Using SevenNet-0 in SevenNet, we searched for the strain along [111] under uniaxial stress giving a mean nearest-neighbour distance of 2.3585 Å for Zr3HfC4 (Pm-3m), to within 0.0007 Å. Runs were possible only at -2, -1, 0, +1 and +2 %.

Starting at 0 %, we obtained 2.3527 Å. So far the value had been too low. As stretching a crystal usually moves its atoms apart, the search continued at +2 %, where the result was 2.3599 Å. With the target between the values at 0 % and +2 %, the next choice was +1 %. This gave 2.3562 Å. No available setting reached the target of 2.3585 Å within the tolerance. It lay between the results for the neighbouring settings +1 % and +2 %, of which +2 % was closer at 2.3599 Å. Drawing a straight line between the two gave about +1.6 %.